**Solving for pressure: the density of HfTiSiGe (Pmm2)**

For HfTiSiGe (Pmm2), we search for the pressure at which the density equals 8.51 g/cm³ within 0.03 g/cm³. All runs use PBE in CP2K. Only 0, 2, 4, 6 and 8 GPa are available as settings for the runs.

At 0 GPa, the first calculation yields 7.96 g/cm³. The current result is too low. We use the fact that pressure raises the density and choose 4 GPa as the next setting. This run gives 8.25 g/cm³.

Through the last two results, a straight line hits the target near 7.6 GPa. At 8 GPa, the nearest setting we can use, we get 8.52 g/cm³. That is close enough to the target 8.51 g/cm³, and the search ends. It takes three runs in total.